Using PBE in CP2K 2026.2, we search for the biaxial strain in its plane at which the film height of NiSe (single layer) equals 2.53 Å within 0.01 Å. Calculations can be run at 0, +1, +2 and +4 % and at no other settings.

At +4 %, the first run gives 2.43 Å. Result of the first run: too low, at the end of the range of settings. The search therefore continues on the one remaining side, with +2 %, which gives 2.53 Å. This meets the target: +2 %, with 2.53 Å, after two runs.